# On the formation energy of crystals that contain gallium and the choice of a crystal with a set value

Among 14 crystals that contain gallium, a crystal with a formation energy of -0.380 eV/atom, within 0.050 eV/atom, was sought by calculating the formation energy of one candidate after another with r2SCAN in VASP 6.6.1. The volume per atom of each candidate is known from earlier calculations and is listed in the following table.

| candidate | structure | volume per atom (Å³) |
|---|---|---|
| AlGa4InSb6 | P3m1 | 30.0 |
| Ga3Ag | Cmmm | 17.5 |
| AlGa2InP2N2 | P2 | 16.4 |
| AlGaIn8Sb10 | Cm | 33.9 |
| Al3Ga3In2N8 | Pm | 12.0 |
| GaSiP | R3m | 20.2 |
| GaIn4BAs6 | Cm | 24.8 |
| Ba2GaOsO6 | Fm-3m | 12.9 |
| AlGa2As3 | P6_3mc | 22.8 |
| Al2GaN3 | I-4m2 | 10.7 |
| Y3Ga4N7 | C2/m | 12.1 |
| Ti4AlGaC2 | P-6m2 | 13.8 |
| Ga3In2As5 | R3m | 25.0 |
| Al4GaB3As8 | Cm | 19.3 |

The choice was guided by earlier results for crystals that contain gallium, in which a larger volume per atom usually accompanied a higher formation energy.

1. The initial candidate, Al3Ga3In2N8, has a calculated formation energy of -0.837 eV/atom.
2. As the value is below the target, Ga3Ag is chosen next for its larger volume per atom of 17.5 Å³, and it gives 0.108 eV/atom.
3. A straight line through the last two results puts the target at a volume per atom of about 14.7 Å³. Of the remaining candidates, Ti4AlGaC2 comes closest with 13.8 Å³, and it gives -0.854 eV/atom.
4. Drawing a straight line through the last two points suggests a volume per atom of roughly 15.6 Å³, and AlGa2InP2N2, at 16.4 Å³, is the closest candidate left. Its value is -0.397 eV/atom.

AlGa2InP2N2 meets the target with -0.397 eV/atom, after four runs.